For K3NbO8 (I-42m), the question is which biaxial strain in the (100) plane gives a density of 3.07 g/cm³, with a tolerance of 0.01 g/cm³. The runs use r2SCAN in VASP. Calculations are available only at 0, +1.2, +2.4 and +3.6 %.

At +2.4 %, the first calculation gives 3.01 g/cm³.

The value found up to this point is too low. Stretching a crystal usually lowers its density, so the search moves to 0 %, where the result is 3.12 g/cm³.

On a straight line through the last two runs, the target falls at roughly +1.1 %. The next run is therefore at +1.2 %, which gives 3.07 g/cm³.

Since the value is now within the tolerance, no further runs are needed. The search took three runs in all.

The following table gives every run mentioned above, listed in the order they were made.

```
strain (%)  density (g/cm³)
2.4                    3.01
0                      3.12
1.2                    3.07
```